For Mn2SeS (P3m1), the biaxial strain in the (10-10) plane is varied until the calculated volume per atom equals 24.64 Å³ within 0.03 Å³. All runs use PET-OMat-S in UPET. Calculations are available only at the settings -0.8, 0, +0.8 and +1.6 %.

Starting at 0 %, the calculation produces 24.29 Å³.

The value so far is too low. Since stretching a crystal usually gives it more volume, the next run used +1.6 %, which gave 24.64 Å³.

That result is within the tolerance, and the search is complete after two runs.